### Which thickness of a film with (11-20) faces gives BP (wurtzite) the electron affinity we want?

I want the electron affinity of BP (wurtzite) to come to 5.63 eV, within 0.06 eV, and I search for the thickness of a film with (11-20) faces that achieves this with PBEsol calculations in GPAW. For the structures themselves I relied on a prior relaxation with PBE. Runs are available at 4.8, 8, 11.2 and 14.4 Å and at no other setting.

The first calculation is at 14.4 Å. It gives 4.49 eV. My first run already used a setting at one end of the range, and its value came out too low. That leaves only settings on one side, so I try 8 Å next. It gives 4.63 eV. That step was in the right direction, though too small. At 4.8 Å, further along, I get 5.62 eV. At 4.8 Å I get 5.62 eV, which meets the target of 5.63 eV. The search took three runs.